# Searching crystals that contain bismuth for a target effective hole mass

Goal: find which of 12 crystals that contain bismuth comes to an effective hole mass of 2.548 mₑ, within 0.100 mₑ. I ran LDA in FLEUR MaX-R8.1, one candidate after another. I used structures that had already been relaxed with PBEsol.

I collected the band gap of the candidates from earlier calculations in this table:

```
candidate	band gap (eV)
NbBiO4 (Cmmm)	1.35
Ca3BiN (Pm-3m)	0.30
Cs2AgBiBr6 (Fm-3m)	1.03
ZnPbBi2O6 (R3)	1.71
Na2NbBiO6 (R3)	1.17
BaLiBi (P6_3/mmc)	0.43
NaLi5Bi2 (P3m1)	0.53
ZrCoBi (half-Heusler)	1.01
Na2BiSbO6 (R3)	0.73
ZnSnBi2O6 (R3)	3.01
BaLiBi (P-6m2)	0.32
NaLaMg4Bi4 (P2/m)	0.50
```

For crystals that contain bismuth, earlier results point to a pattern: a larger band gap usually comes with a larger effective hole mass. That is what I went by here.

I began with NaLaMg4Bi4 and got 0.288 mₑ. Below the target, so I went to a larger band gap. ZnPbBi2O6 (1.71 eV) gives 2.611 mₑ. That matches the target of 2.548 mₑ within the tolerance, so this crystal is the one, found after two runs.